Screening of crystals of four elements by formation energy

A crystal with a formation energy of −2.672 eV/atom, to within 0.040 eV/atom, is to be found among 14 crystals of four elements. Each candidate is calculated in turn with PBE+U in VASP. Below, the mean atomic mass, already known for every candidate, is listed.

| candidate | structure | mean atomic mass (u) |
|---|---|---|
| Sr2CrB2O7 | P-42_1m | 30.1 |
| Nb2VMn2O8 | C2/c | 36.5 |
| Cs2Mn2Sb2O7 | Imm2 | 56.2 |
| MnCuSbO4 | Pnma | 43.5 |
| Mg2CrPO6 | Cmcm | 22.8 |
| BaCo2Ge2O7 | Cmcm | 42.7 |
| Ba2NdFe3O7 | Fmmm | 53.7 |
| Ca2FeNiO5 | Ima2 | 30.5 |
| K4Fe3NiF12 | Im-3m | 30.5 |
| Na2Nb2MnO7 | Cmcm | 33.2 |
| Rb2K2Cr2O5 | P2_1/c | 39.4 |
| AlCo3B6O15 | R3 | 20.3 |
| CrTlAg2F6 | P4/mnc | 58.6 |
| CrNiCu2F7 | Imma | 33.7 |

A trend known from earlier results for crystals of four elements was used: a higher mean atomic mass mostly goes with a higher formation energy.

The calculation for the first candidate, Na2Nb2MnO7, yields −2.599 eV/atom.

The last value lies above the target. Moving to a lower mean atomic mass, Ca2FeNiO5 (30.5 u) is calculated, and −2.237 eV/atom is obtained.

The result for Ca2FeNiO5 has moved away from the target, against the rule of thumb, so the mean atomic mass is not all that counts. The search is continued. With the result too high, Mg2CrPO6 is taken next, as its mean atomic mass of 22.8 u is lower. It gives −2.698 eV/atom.

The target −2.672 eV/atom is thereby met, so this crystal was taken as the one looked for.